The question addressed was which of 15 crystals of the CsCl type would have a density of 3.4 g/cm³ with a tolerance of 0.5 g/cm³. Calculations with SevenNet-0 in SevenNet were performed on one candidate at a time. The candidates are listed below together with their mean atomic mass, which was known in advance.

```
candidate  mean atomic mass (u)
AlPd                      66.70
ZrNi                      74.96
HfIr                     185.36
InSb                     118.29
YRh                       95.91
PrMg                      82.61
ZnCu                      64.46
YMg                       56.61
NaAg                      65.43
HfOs                     184.36
CdAg                     110.14
LuIr                     183.59
WMo                      139.90
NiSn                      88.70
FePt                     125.46
```

The choice of candidates was guided by earlier results for crystals of the CsCl type, in which the density was mostly higher where the mean atomic mass was higher. The first calculation, for FePt, yielded 14.5 g/cm³. The value lay above the target, so the search moved to a lower mean atomic mass. For YMg, with 56.61 u, the calculation gave 3.4 g/cm³. This crystal satisfied the requirement of 3.4 g/cm³, and the search closed after two runs.